For MnTe (NiAs type), we look for the pressure that brings the Fermi velocity to 3.322 ×10⁵ m/s, within 0.002 ×10⁵ m/s. Each run uses PBE in FLEUR. The geometry comes from another method: we relax each crystal structure with PBEsol before computing anything else. The settings we can actually compute are 0, 0.5, 1 and 2 GPa, and that is the full list.

We begin with 0 GPa, which gives 3.326 ×10⁵ m/s. Starting at an end of the range, we get a value that is too high. That leaves one direction to search in. 0.5 GPa comes next and gives 3.321 ×10⁵ m/s. We now hit 3.322 ×10⁵ m/s within the tolerance, which finishes the search after two runs.